The question was which pressure gave CoNiSi4 (P4/mmm) a density of 5.32 g/cm³, within 0.01 g/cm³. It was answered with calculations using LDA in CP2K. The workflow allowed runs at 0, 1.5, 3 and 6 GPa and at no other settings.

At 0 GPa, the first run gave 5.16 g/cm³. At this point the result was too low. It is known that pressure raises the density. The search therefore moved to 3 GPa, which gave 5.24 g/cm³. A linear estimate from the last two runs put the target at about 6.0 GPa, so the next run was made at the nearest available setting, 6 GPa. It gave 5.32 g/cm³. The tolerance was met at this point, and the search ended.